# Tuning the density of TiNbN2 (P4/mmm) through the biaxial strain in the (001) plane

At which biaxial strain in the (001) plane does TiNbN2 (P4/mmm) reach a density of 7.140 g/cm³, within 0.020 g/cm³? This is answered with HSE06 calculations in VASP. Only the settings -1.6, -0.8, 0, +0.8 and +1.6 % are available for calculation.

The search starts at 0 %, which gives 7.046 g/cm³. The last result was too low. The relevant physical fact is that stretching a crystal usually lowers its density. Accordingly, -0.8 % was chosen next. This run gave 7.143 g/cm³. This result matches the target of 7.140 g/cm³ within the tolerance. The search ends here, after two runs.